Selecting from crystals of three elements by band gap

Among 13 crystals of three elements, one with a band gap of 0.94 eV (tolerance 0.20 eV) is sought. The band gap is calculated candidate by candidate using HSE06+D3(BJ) in the unnamed plane-wave code. These calculations start from structures that had already been relaxed with r2SCAN+D3(BJ).

The candidates are listed below with their mean atomic mass, which is already known.

```
candidate   structure  mean atomic mass (u)
TiNbSe         P4/nmm                  73.2
GeBiTe3         P-31m                 132.9
PdSeS            P3m1                  72.5
ReMo3S8          Imm2                  60.9
VClO             Pmmn                  34.1
Zn2In2S5          R3m                  57.9
H8C16S3    P2_12_12_1                  11.0
LiC2N3           Cmcm                  12.2
TaMo3S8          Imm2                  60.4
MgH6C2         P2_1/c                   6.0
Hf3TiTe8         R-3m                 133.7
TeH8C13          P2/c                  13.3
Zr3TiTe8         R-3m                 111.9
```

In earlier results for crystals of three elements, those with a higher mean atomic mass have mostly had a smaller band gap. This trend, which holds for crystals of three elements, is used to guide the choice.

1. The first candidate is VClO, with a band gap of 2.40 eV.
2. The result exceeds the target, so a crystal with a higher mean atomic mass is needed. PdSeS, with 72.5 u, gives 0.00 eV.
3. The last two results, joined by a straight line, reach the target at a mean atomic mass of approximately 57.5 u. The next candidate is therefore Zn2In2S5 (57.9 u), giving 0.90 eV.

This crystal is therefore the one that was looked for, and no further candidates need checking.